The aim here is to find the biaxial strain in the (100) plane at which the minimum direct gap of ZrTiO4 (Cmmm) reaches 2.78 eV within 0.01 eV, using LAK calculations in VASP. The geometries were taken from an earlier relaxation with PBEsol. Runs are available at -1.6, -0.8, 0, +0.8 and +1.6 % and at no other settings, which means the setting in question can only be one of these.

A first calculation at 0 % yields 2.83 eV. As the result is too high and the direction of change is not yet known, the next run is placed at -0.8 %, which yields 2.88 eV. From a straight line through the last two runs, the target should be reached at about +0.80 %. The next run is therefore made at +0.8 %, the nearest setting available, and gives 2.78 eV. This satisfies the tolerance, and the search is complete.